## Adjusting the pressure to set the band gap of MgO (rock salt)

For MgO (rock salt), the question is which pressure brings the band gap to 4.858 eV, within 0.020 eV. Runs with WC in FLEUR settle it. A word on the structures: they were relaxed with r2SCAN before the calculations reported here. We are restricted to the settings 0, 1.5, 3 and 6 GPa, since these are the only ones for which calculations can be run.

We begin at 0 GPa and obtain 4.781 eV. A value that is too low at the very edge of the range leaves only one side to search. Of the settings on that side, 3 GPa comes next. It gives 4.944 eV. Drawing a straight line through the last two results, we expect the target at about 1.4 GPa. The closest setting we can use is 1.5 GPa. It gives 4.861 eV. The result meets the target of 4.858 eV within the tolerance, which ends the search after three runs.